This search covers 9 films that contain antimony and targets an electron affinity of 3.71 eV within 0.03 eV. The electron affinity is calculated for each candidate in turn, with PBEsol in GPAW 26.7.0.

For each candidate, the band gap is already known from earlier calculations:

<table>
<tr><th>candidate</th><th>crystal structure</th><th>film</th><th>band gap (eV)</th></tr>
<tr><td>ZnSiSbAs(11-20)</td><td>R3m</td><td>8.2 Å</td><td>0.3</td></tr>
<tr><td>AlIn2Sb2P(010)</td><td>Imm2</td><td>11.0 Å</td><td>0.3</td></tr>
<tr><td>Al2BSbAs2(100)</td><td>Imm2</td><td>7.8 Å</td><td>0.7</td></tr>
<tr><td>Al6SbAs5(10-10)</td><td>P31m</td><td>12.2 Å</td><td>1.3</td></tr>
<tr><td>GaInSbP(11-20)</td><td>P3m1</td><td>4.2 Å</td><td>1.4</td></tr>
<tr><td>In2SbAs(11-20)</td><td>R3m</td><td>4.5 Å</td><td>1.3</td></tr>
<tr><td>In3SbAsP(100)</td><td>Imm2</td><td>8.7 Å</td><td>0.6</td></tr>
<tr><td>B2SbAs(11-20)</td><td>R3m</td><td>8.9 Å</td><td>0.2</td></tr>
<tr><td>K3SbS4(001)</td><td>I-43m</td><td>19.2 Å</td><td>2.1</td></tr>
</table>

Since earlier results for films that contain antimony mostly pair a larger band gap with a smaller electron affinity, we choose candidates accordingly.

1. In3SbAsP(100) comes first, and its electron affinity is 4.06 eV.
2. To bring the value down, the search moves to a larger band gap and takes In2SbAs(11-20) (1.3 eV), which gives 3.71 eV.

With this result the crystal meets the target of 3.71 eV, and we stop after two runs.